Which of 15 crystals that contain silicon has a minimum direct gap of 2.619 eV, within 0.100 eV? We calculated the minimum direct gap for one candidate at a time with MS2 in GPAW. All structures were relaxed with r2SCAN before these calculations. Known values of the mean atomic mass for the candidates are as follows.

| candidate | structure | mean atomic mass (u) |
|---|---|---|
| TiSiO4 | P321 | 23 |
| SiGeO4 | P2_1 | 27 |
| Si5Sn | P-6m2 | 43 |
| SiGe | zinc blende | 50 |
| SiS2 | I-42d | 31 |
| ZrSiC2 | P6_3mc | 36 |
| SiGe3 | R3m | 61 |
| SiSn | P3m1 | 73 |
| SiGe5 | I-4m2 | 65 |
| SnSiO4 | Cmmm | 35 |
| SiC5 | P3m1 | 15 |
| Si5SnC6 | P3m1 | 28 |
| SiGe | wurtzite | 50 |
| SiGe3 | P6_3mc | 61 |
| SiGe | C2/c | 50 |

The choice is guided by earlier results for crystals that contain silicon: in these, a higher mean atomic mass usually comes with a smaller minimum direct gap.

First up is SiGe (C2/c): its minimum direct gap comes out at 1.038 eV.

The value is too low, so the next candidate, SiS2, has a lower mean atomic mass (31 u). It yields 3.812 eV.

A linear estimate from the last two points suggests a mean atomic mass near 39 u. The closest remaining candidate is ZrSiC2, at 36 u, giving 1.042 eV.

Linearly, the target should lie at a mean atomic mass of about 33 u. The nearest remaining crystal is SnSiO4 (35 u), which gives 2.668 eV.

So this is the one, and the search is complete after four runs.